Problem: 9 crystals of space group P3m1 are candidates for an effective hole mass of 0.68 mₑ, within 0.02 mₑ. We calculate them one by one with LDA in Quantum ESPRESSO 7.5. From earlier calculations, the candidates have the following values of band gap.

| candidate | band gap (eV) |
|---|---|
| ZnHgS2 | 0.31 |
| InB2N3 | 0.55 |
| Al4GaInP6 | 0.99 |
| AlGaIn6N8 | 0.41 |
| CaZnHgTe3 | 0.37 |
| TiGe3C4 | 1.02 |
| LaScO3 | 3.56 |
| MgCd2Te2Se | 0.76 |
| TiSi2C3 | 0.60 |

Guide: in earlier results for crystals of space group P3m1, the effective hole mass is mostly larger where the band gap is larger.

First, Al4GaInP6. Its effective hole mass comes out as 0.36 mₑ.

Too low, so the next pick has a larger band gap: TiGe3C4, 1.02 eV, giving 0.53 mₑ.

Since the value is too low, LaScO3 follows, its band gap being larger at 3.56 eV. It yields 2.05 mₑ.

Solution. To reach 0.68 mₑ, the wanted crystal would need a band gap between 1.02 eV and 3.56 eV, as follows from the results and the search rule. No untried candidate falls in this interval, and the search closes here. The closest value obtained was 0.53 mₑ, for TiGe3C4.